**Setting the strain along [1-100] under uniaxial stress to hit a target transverse strain for Sc2O3 (R3m)**

The question was which strain along [1-100] under uniaxial stress brings the transverse strain of Sc2O3 (R3m) to -0.176 %, give or take 0.040 %. I answered it with PET-OMat-S+D3(BJ) runs in UPET. The calculations can only be done at -1, -0.5, +0.5 and +1 %, so those are the values to pick from.

At -0.5 %, the result was 0.201 %. We are too high at this point. It is known that a crystal that is stretched in one direction usually shrinks across it. That points to +1 %, which gives -0.380 %.

A linear estimate from the last two runs puts the target near +0.47 %. I used +0.5 %, the closest setting available. The result was -0.187 %. This lies within the tolerance of the target. The search took three runs.

This table sums up the runs above, in order.

| strain (%) | transverse strain (%) |
|---|---|
| -0.5 | 0.201 |
| 1 | -0.380 |
| 0.5 | -0.187 |